The question is which of 13 crystals that contain tungsten has a mean nearest-neighbour distance of 1.83 Å, within 0.03 Å. The mean nearest-neighbour distance is calculated with PBEsol in SIESTA 5.4.2, one candidate at a time.

Below is the mean atomic mass of each candidate, which is known in advance.

| candidate | mean atomic mass (u) |
|---|---|
| AlWMo3S8 (R3m) | 58 |
| ReW2MoO12 (P4mm) | 53 |
| TaWC2 (C2/m) | 97 |
| CdWPb2O6 (Imm2) | 81 |
| PtW (Pmma) | 189 |
| Cd2WGeO6 (R3) | 58 |
| AlNi2W (Heusler) | 82 |
| RuWN2 (Cc) | 78 |
| WMoC (P3m1) | 97 |
| AlCo2W (P4/mmm) | 82 |
| LaWO4 (Cmmm) | 64 |
| TaW2 (P-3m1) | 183 |
| WB2 (P6/mmm) | 68 |

Among crystals that contain tungsten, a higher mean atomic mass mostly goes with a larger mean nearest-neighbour distance, at least in earlier results. That is a useful guide here.

For RuWN2, the first candidate, the calculation gives 2.04 Å.

Since the result is above the target, I picked ReW2MoO12, with a lower mean atomic mass of 53 u, and got 1.84 Å.

Close enough: this is the crystal that was wanted.